Which of 8 sheets that contain selenium has an electron affinity of 4.68 eV, within 0.06 eV? We calculate the electron affinity for one candidate at a time, with HSE06@PBE in GPAW. The structures used here come from an earlier relaxation with PBE+D3(BJ), a different method. We start from the band gap values of the candidates, which come from earlier calculations:

```
candidate           form  band gap (eV)
ZrHf2Se3S3      3 layers          1.399
PtSe2       single layer          1.821
Re3Se4Cl        2 layers          1.753
SrSbSe3     single layer          2.111
Ga3Se2S     single layer          2.984
NbSeSBr2        2 layers          2.125
Zr2HfSe6        2 layers          1.104
ZnSe        single layer          3.376
```

Earlier results show a rule for sheets that contain selenium: if the band gap is larger, the electron affinity is mostly smaller. The choice follows this rule.

1. First comes ZnSe: 3.18 eV.
2. Since the value is too low, the next candidate has a smaller band gap: Re3Se4Cl with 1.753 eV, giving 4.90 eV.
3. A straight line through the last two results puts the target at a band gap of about 1.961 eV. Of the crystals left, PtSe2 (1.821 eV) comes nearest, and it gives 4.12 eV.

After three runs, we stop. The results and the search rule point to a band gap between 1.753 eV and 1.821 eV for the wanted crystal. No candidate left untried has a value there. The nearest we found was 4.90 eV, for Re3Se4Cl.